For CO2 (rutile), a minimum direct gap of 7.576 eV is targeted, with a tolerance of 0.009 eV. The pressure is varied, and each setting is calculated with revTPSS in VASP 6.6.1. The crystal structures had been relaxed with HSE06+D3 before these calculations. The available runs cover the settings 0, 0.5, 1, 1.5 and 2 GPa. No other setting can be run.

At 1 GPa, the result is 7.493 eV.
The first value falls below the target. A second run at 0.5 GPa is needed to find the direction, and it gives 7.447 eV.
Drawing a straight line through the last two points places the target near 1.90 GPa. At 2 GPa, the nearest setting, the result is 7.572 eV.
The result meets the target of 7.576 eV within the tolerance. No further run is needed, and the search ends after three runs.